### Tuning the minimum optical phonon frequency of ZrCoP2 (P4/nmm) by strain along [001] under uniaxial stress

The question is at which strain along [001] under uniaxial stress the minimum optical phonon frequency of ZrCoP2 (P4/nmm) reaches 87.1 cm⁻¹, within 1.0 cm⁻¹. We answer it with MACE-MPA-0 calculations in MACE 0.3.16. In this protocol, the allowed settings are fixed to 0, +1, +2 and +3 %. Intermediate settings cannot be run.

We begin with +3 %, which yields 77.1 cm⁻¹. The first run used a setting at one end of the available range, and its result came out too low. Only settings on one side are left to try, so the next run uses +1 %. It gives 89.5 cm⁻¹. At +1 % and +3 % we are on opposite sides of the target, so +2 %, which lies between them, comes next. It yields 84.4 cm⁻¹. The search ends without a match. The settings +1 % and +2 % are neighbours, and the target of 87.1 cm⁻¹ lies between their results, but neither result is within the tolerance. The closer of the two is +1 %, with 89.5 cm⁻¹. A straight line between the two results reaches the target at about +1.5 %.